**Selecting one of the crystals that contain arsenic by its maximum zone-centre phonon frequency without LO shift**

Out of 11 crystals that contain arsenic we seek one whose maximum zone-centre phonon frequency without LO shift is 361.0 cm⁻¹ to within 7.0 cm⁻¹, computing the maximum zone-centre phonon frequency without LO shift for one candidate at a time with PET-OMat-S+D3(BJ) in UPET. Earlier calculations give the volume per atom for every candidate, as the following table shows.

```json
[
  {"candidate": "AlGa4As5", "structure": "I-4", "volume per atom (Å³)": 22.919},
  {"candidate": "TaNb2AsO10", "structure": "Amm2", "volume per atom (Å³)": 16.229},
  {"candidate": "NaLaMg4As4", "structure": "P2/m", "volume per atom (Å³)": 23.308},
  {"candidate": "Al4As3P", "structure": "R3m", "volume per atom (Å³)": 22.109},
  {"candidate": "Ga5InBi3As3", "structure": "P3m1", "volume per atom (Å³)": 28.488},
  {"candidate": "Cs4CdAsP", "structure": "R3m", "volume per atom (Å³)": 45.818},
  {"candidate": "K4CdAsP", "structure": "R3m", "volume per atom (Å³)": 36.012},
  {"candidate": "Ga2AsP", "structure": "P3m1", "volume per atom (Å³)": 21.535},
  {"candidate": "LuCuAsI", "structure": "P3m1", "volume per atom (Å³)": 26.200},
  {"candidate": "AlGa4As3P2", "structure": "R3m", "volume per atom (Å³)": 21.785},
  {"candidate": "MgGeAs2", "structure": "Pna2_1", "volume per atom (Å³)": 24.647}
]
```

For crystals that contain arsenic, earlier results suggest that the volume per atom and the maximum zone-centre phonon frequency without LO shift mostly move in opposite directions. Candidates with a larger volume per atom are therefore expected to have a lower maximum zone-centre phonon frequency without LO shift.

Candidate 1 is AlGa4As5, giving 350.2 cm⁻¹. The value is too low. We move to a smaller volume per atom and take AlGa4As3P2 (21.785 Å³), which gives 441.4 cm⁻¹. The value is too high. We move to a larger volume per atom and take Al4As3P (22.109 Å³), which gives 441.1 cm⁻¹. The search ends here without a match. From the results so far and the rule that guided the search, the wanted crystal should have a volume per atom between 22.109 Å³ and 22.919 Å³, but none of the untried candidates falls in that range. The closest result was that of AlGa4As5, with 350.2 cm⁻¹.